This section asks what isotropic strain brings the width of the top valence band of InP (zinc blende) to 2.76 eV. A tolerance of 0.02 eV applies, and the calculations use r2SCAN in the unnamed code. No settings other than 0, +1, +2.5 and +3 % can be run.

At 0 %, the first calculation gives 2.90 eV.

The first run used an extreme setting, and its value was too high. Only settings on one side therefore remain. The next run uses +1 %. It gives 2.77 eV.

With this value the target is reached within the tolerance. The search is complete.